# Screening crystals of three elements for a target band gap

Which of 15 crystals of three elements has a band gap of 0.9 eV, within 0.2 eV? Calculations in VASP 6.6.1 with mBJ answer this, one candidate after another. The crystal structures had been relaxed beforehand with a different method, r2SCAN. The following table gives one known value per candidate, the mean atomic mass.

```
candidate,mean atomic mass (u)
Y2Zr2O7 (Fd-3m),42.9
K3Sb2Cl9 (P321),48.6
YNbO4 (P-4m2),41.0
ScTaO4 (P2_1),48.3
Y2Mg3As4 (P-43m),61.2
Na2Zn2O3 (P2_1/c),32.1
LiNbO2 (P6_3/mmc),33.0
GaInTe2 (I222),109.9
TiWO5 (C2),44.5
LuVS4 (I4_1/amd),59.0
InAlSb2 (P3m1),96.3
Ge3PbO8 (C2/m),46.1
GaIn3Se4 (I-42m),91.3
Tl2CO3 (C2/m),78.1
Li2TiO3 (C2/c),18.3
```

Within crystals of three elements, crystals with a higher mean atomic mass mostly show a smaller band gap. This comes from earlier results. It guides which candidate we try.

First, Ge3PbO8 is calculated. Its band gap is 1.9 eV. Since the result is too high, the next candidate has a higher mean atomic mass. It is Y2Mg3As4, whose mean atomic mass is 61.2 u. The calculation gives 1.8 eV. The value is too high. We therefore choose a crystal with a higher mean atomic mass. That crystal is Tl2CO3, with 78.1 u. It gives 3.6 eV. Against the rule of thumb, Tl2CO3 moved the value away from the target. The mean atomic mass is therefore not the only thing that matters. The search proceeds. Since the result is too high, the next candidate has a higher mean atomic mass. It is GaInTe2, whose mean atomic mass is 109.9 u. The calculation gives 0.4 eV. A straight line through the last two results puts the target at a mean atomic mass of about 104.9 u. Among the remaining candidates, InAlSb2 comes nearest, at 96.3 u. It gives 1.0 eV. This crystal meets the target within the tolerance. No further candidates are needed.